This search looks among 10 crystals that contain silicon for one whose maximum zone-centre phonon frequency without LO shift is 530.66 cm⁻¹ within 20.00 cm⁻¹, calculating candidates one by one with PET-OMAD-S in UPET 0.3.1.

For each candidate, the mean atomic mass is already available, as shown in the following table.

```
candidate,structure,mean atomic mass (u)
SiPbP2,I-42d,74.31
ZrSi4GeN8,R3m,27.73
PtIrSi2,Pmn2_1,110.87
ZrNbSiC,R3m,56.06
ZrSiO,P4/nmm,45.10
HfTa2Si3C6,P3m1,58.06
HfTa3Si4,Pm,104.21
Zr2NbVSi4,Pmmm,54.83
Co3PtSi4,R3,60.53
RuWSi,half-Heusler,104.33
```

Previous results for crystals that contain silicon suggest that their maximum zone-centre phonon frequency without LO shift mostly falls as the mean atomic mass rises, being lower where the mean atomic mass is higher. This relation guided which candidates were tried.

For the first candidate, Zr2NbVSi4, the calculation gives 406.06 cm⁻¹.

The result is below the target, so ZrSiO, with a lower mean atomic mass of 45.10 u, is calculated next and gives 523.39 cm⁻¹.

This crystal therefore meets the target of 530.66 cm⁻¹, which completes the search after two runs.